The goal is the share of Sn replaced by Ge that brings the band gap of LiSnNO (Pca2_1) to 1.893 eV, with a tolerance of 0.100 eV. The runs use PBE+D3 in GPAW. Before these calculations, we relax all crystal structures with PBEsol. We can run calculations only at 0, 25, 50, 75 and 100 %.

Starting at 100 %, the calculation gives 3.525 eV. The first run uses a setting at the end of the available range and gives a value that is too high. Only settings on one side remain, so the next run uses 75 %, which gives 2.856 eV. From a linear estimate on the last two points, the target lies at about 39 %. The run at the nearest setting, 50 %, gives 2.352 eV. A linear estimate from the last two runs puts the target near 27 %. We run at 25 %, the closest available setting, and obtain 1.954 eV. That is within the tolerance, which ends the search after four runs.